# Search among crystals of four elements for a given effective electron mass

Which of 12 crystals of four elements has an effective electron mass of 0.33 mₑ, within 0.01 mₑ? We calculate the effective electron mass for one candidate at a time with r2SCAN in VASP 6.6.1.

The table lists the band gap of each candidate from earlier calculations.

```
candidate   structure  band gap (eV)
ZrGeSn2O8        Cmm2          2.583
ZnCd2Br4F2     P4/mmm          2.038
MgCd2HgS4          Cm          1.519
LaYAl2O6        P-3m1          4.152
KYSn2O6        P4/mmm          2.335
LuHfAlO5         Amm2          4.002
Zn6Te3Se2S       P3m1          0.882
MgCu2GeSe4      I-42m          0.455
Mg4GeSnO8        P2/m          3.934
MgZnCd2Se4         Cm          1.573
K3NaAg8S6          Cm          0.345
AlCdSbS           R3m          0.645
```

For crystals of four elements, earlier results link the two properties. Those with a larger band gap mostly have a larger effective electron mass. The next candidate is chosen on this basis. The first candidate is K3NaAg8S6. Its effective electron mass comes out as 0.23 mₑ. This is too low. So a crystal with a larger band gap is next: MgCd2HgS4, with 1.519 eV. It gives 0.17 mₑ. MgCd2HgS4 goes the wrong way. The band gap alone does not decide the result. We continue. Being too low, the result points towards a larger band gap. The choice falls on ZrGeSn2O8 (2.583 eV), which gives 0.31 mₑ. The result is below the target. Next is Mg4GeSnO8, whose band gap is larger, at 3.934 eV. It gives 0.34 mₑ. This crystal meets the target of 0.33 mₑ. The search ends here.